I search for the strain along [0001] under uniaxial stress that gives La3AgSiS7 (P6_3) a volume per atom of 23.15 Å³, within 0.01 Å³. The runs use PET-OMat-S in UPET. The available runs cover -2.25, -1.5, -0.75 and 0 %, with nothing in between.

At 0 %, the first run comes out at 23.19 Å³. The value so far is too high. Since stretching a crystal usually gives it more volume, I move to -0.75 %, which gives 23.12 Å³. Although 23.15 Å³ falls between the results for the neighbouring settings -0.75 % and 0 %, neither of them comes within the tolerance, so the search ends without a match. Of the two, -0.75 % comes closest with 23.12 Å³, and interpolating linearly between them puts the target near -0.43 %.